The formation energy of Hg4Te3S (Pmm2) depends on the share of Hg replaced by Zn. Using PBEsol in the unnamed code, we search for the setting that brings it to -0.4746 eV/atom, within 0.0200 eV/atom. Only the settings 0, 25, 50, 75 and 100 % can be used in the calculations.

A first calculation is made at 50 %. The result is -0.2917 eV/atom. This is too high. Since a single run does not show in which direction to proceed, a second run is made at 75 %. It gives -0.3802 eV/atom.

The last step went in the right direction but not far enough, so the next run is made further on, at 100 %. It gives -0.4728 eV/atom. This meets the target: at 100 %, the value is -0.4728 eV/atom.